Using GFN1-xTB in tblite, we determine at which biaxial strain in the (010) plane the density of Ga5InAs5P (Cm) comes to 4.93 g/cm³, within 0.01 g/cm³. Keep in mind that runs exist only for -1.5, 0, +1.5 and +3 %, so the answer must be one of these settings.

The first run, at 0 %, gives 5.03 g/cm³.

The value so far is too high. Since stretching a crystal usually lowers its density, the next setting to try is +1.5 %, which gives 4.93 g/cm³. This is within the tolerance, so the search ends here.